The task: find the pressure at which BaNaAgSnSe4 (C2) has a lattice parameter b of 8.37 Å, to within 0.03 Å. We compute with PET-OMat-S in UPET. Only 0, 1, 2 and 4 GPa are available as settings for the runs.

A first run at 2 GPa returns 8.22 Å. The current result is too low. We use the fact that pressure usually shortens the lattice parameters and choose 1 GPa as the next setting. This run gives 8.36 Å. We accept this result, since it falls within the tolerance around the target 8.37 Å. The search ends after two runs.